# Screening of crystals that contain selenium for a chosen minimum direct gap

Which of 11 crystals that contain selenium has a minimum direct gap of 3.39 eV, within 0.10 eV? To answer this, the minimum direct gap was calculated for one candidate at a time with mBJ in VASP. Before these calculations, the structures had been relaxed with r2SCAN.

The mean atomic mass is already known for every candidate and is listed below.

| candidate | mean atomic mass (u) |
|---|---|
| Ge3Se4O2 (P1) | 62.86 |
| BiSbSeO2 (Cmmm) | 88.34 |
| Zn3Se2S (Cmc2_1) | 64.36 |
| Li2ZnGeTe2Se2 (P1) | 70.63 |
| BeCdSeS (Pmm2) | 58.11 |
| ZnCd4Se5 (I-4m2) | 90.99 |
| Zn5HgSe6 (Pm) | 83.44 |
| Zn7SeS6 (Imm2) | 52.07 |
| LuAgSe2 (P2_12_12_1) | 110.20 |
| ZnCu2SnSe3S (P1) | 72.52 |
| GaInSe2 (I222) | 85.62 |

In earlier results for crystals that contain selenium, a higher mean atomic mass usually came with a smaller minimum direct gap. Candidates were selected with this in mind.

First in line is LuAgSe2, yielding 2.02 eV. Below target. Next is Zn5HgSe6, chosen for its lower mean atomic mass (83.44 u), with the result 1.90 eV. The result for Zn5HgSe6 moved away from the target, contrary to the rule of thumb, so the mean atomic mass is evidently not all that counts. Since the value is below the target, the next choice is BeCdSeS, whose mean atomic mass is lower at 58.11 u. The result is 2.66 eV. Since the value falls short, a candidate with a lower mean atomic mass comes next. That is Zn7SeS6 (52.07 u), which gives 3.34 eV. This crystal is therefore the one sought, and the search ends here.